The search covers 9 films with (110) faces. Target: an ionisation energy of 6.650 eV, within 0.100 eV. Each candidate is calculated in turn, with PBE in VASP. Earlier calculations supply the band gap for each candidate. The table below gives them.

```json
[
  {"candidate": "K2SiF6(110)", "crystal structure": "Fm-3m", "film": "5.8 Å", "band gap (eV)": 6.7},
  {"candidate": "Ga2Ag2S3O(110)", "crystal structure": "–", "film": "8 Å, O at the surface", "band gap (eV)": 1.1},
  {"candidate": "InAgSe2(110)", "crystal structure": "I-42d", "film": "4.4 Å", "band gap (eV)": 1.8},
  {"candidate": "Sc2Si2O7(110)", "crystal structure": "C2/m", "film": "10.2 Å", "band gap (eV)": 4.1},
  {"candidate": "AlAs(110)", "crystal structure": "–", "film": "12 Å, As at the surface", "band gap (eV)": 1.0},
  {"candidate": "GeSn(110)", "crystal structure": "zinc blende", "film": "6.5 Å, H-capped", "band gap (eV)": 0.8},
  {"candidate": "MgGeP2(110)", "crystal structure": "I-42d", "film": "4.1 Å", "band gap (eV)": 1.4},
  {"candidate": "ScAlN2(110)", "crystal structure": "P4/mmm", "film": "4.3 Å", "band gap (eV)": 1.0},
  {"candidate": "LiCuSi4N6(110)", "crystal structure": "–", "film": "9 Å, Cu at the surface", "band gap (eV)": 2.6}
]
```

For films with (110) faces, band gap and ionisation energy tend to rise together. Earlier results show a larger band gap mostly paired with a higher ionisation energy. This steers the choice.

Candidate one is ScAlN2(110). Result: 3.530 eV. The result is too low. Next is K2SiF6(110), with a larger band gap (6.7 eV). It gives 8.226 eV. A straight line through the last two results puts the target at a band gap of about 4.8 eV. Of the remaining candidates, Sc2Si2O7(110) comes nearest, at 4.1 eV. It gives 7.167 eV. Linear estimate for the band gap: about 2.8 eV. Nearest remaining candidate: LiCuSi4N6(110), at 2.6 eV. Result: 5.258 eV. The search is complete, with four runs made in total. It did not find the wanted crystal. Its band gap should be between 2.6 eV and 4.1 eV, judging by the results and the search rule. The untried candidates all lie outside that range. Sc2Si2O7(110)'s result of 7.167 eV was the closest.